Finding the thickness of a film with (10-10) faces that gives CdTe (wurtzite) a chosen electron affinity

Our target is an electron affinity of 3.51 eV for CdTe (wurtzite), with a tolerance of 0.03 eV. The setting we vary is the thickness of a film with (10-10) faces, and each run uses PBE0@PBE in GPAW. We did not relax the structures with the same method: that step was done with r2SCAN. Calculations are available only at the following settings: 4, 7.9, 11.9 and 15.9 Å.

At 7.9 Å, the first calculation gives 3.37 eV. The result lies below the target. A second run at 11.9 Å is needed to find the direction, and it gives 3.52 eV. The result is within the tolerance, which ends the search.